The aim is to find the pressure giving CoPd (R-3m) a Fermi velocity of 3.941 ×10⁵ m/s, accurate to 0.006 ×10⁵ m/s. Each run is an r2SCAN calculation in VASP 6.6.1. The geometries used here come from an earlier relaxation with PBEsol. The set of possible runs is fixed: 0, 1.5, 3, 4.5 and 6 GPa.

At 0 GPa, the first value obtained is 3.878 ×10⁵ m/s.

The first setting tried sits at the edge of the range, and the result was too low. Only settings on one side are left to try. 3 GPa comes next and yields 3.943 ×10⁵ m/s. That is close enough to the target of 3.941 ×10⁵ m/s, and the search stops after two runs.